Using VASP and r2SCAN, we sought the shear strain between [001] and [100] at which the band gap of MgH2 (rutile) comes to 4.278 eV, with a tolerance of 0.010 eV. The calculations are limited to 0, +2.25, +4.5 and +6.75 %.

Starting at 0 %, we obtain 4.378 eV. With the first run at an extreme setting and its value too high, the search can only continue to one side. +4.5 % gives 4.276 eV. The target, 4.278 eV, is met within tolerance, and the search ends.